Which of the crystals of space group R-3m had the mean nearest-neighbour distance we wanted

The search ran over 11 crystals of space group R-3m, looking for a mean nearest-neighbour distance of 2.0569 Å within 0.0200 Å. Candidates were calculated one after another with PBE in the unnamed code.

What we knew going in was the mean atomic mass of each candidate, shown below.

```
candidate   mean atomic mass (u)
LiAlO2                        16
YTaP2Cl2                      67
Al4SiC2                       23
GeSnN2                        55
W2SiC                        102
Mg4HgO5                       38
Sn4As3                       100
Sc4InN5                       36
Ni4Pd                         68
Cs4CrPtF12                    56
RbKSn2O3                      59
```

Earlier work on crystals of space group R-3m had shown that a higher mean atomic mass mostly meant a larger mean nearest-neighbour distance, so we chose accordingly.

We picked YTaP2Cl2 to start with, and it came out at 2.5856 Å. To bring the value down, the next pick had a lower mean atomic mass. It was LiAlO2, whose mean atomic mass was 16 u, and the result was 1.9780 Å. We drew a straight line through the last two points, which hit the target at a mean atomic mass of about 23 u. The closest remaining candidate was Al4SiC2 (23 u), and it came out at 2.0609 Å. That matched 2.0569 Å, which made this the crystal we had been after.